### A worked example: setting the minimum direct gap of V2O5 (Pmmn) through the biaxial strain in the (100) plane

Our question concerns V2O5 (Pmmn): for which biaxial strain in the (100) plane is its minimum direct gap equal to 2.006 eV, within a tolerance of 0.007 eV? We answer it by calculation, using VASP 6.6.1 with PBEsol. Only the settings -0.5, 0, +0.5 and +1 % are available for the calculations.

To begin with, we try 0 %, and the result is 2.019 eV. The result exceeds the target. With only one point, the right direction is unknown, so a second calculation follows at +1 %. It gives 2.081 eV. The change went the wrong way. A run on the other side, at −0.5 %, yields 1.986 eV. This search finds no suitable setting. The target of 2.006 eV lies between the results of the neighbouring settings −0.5 % and 0 %, and both are outside the tolerance. The result of 0 %, 2.019 eV, is the closer one. If we draw a straight line between the two results, it reaches the target at about −0.20 %.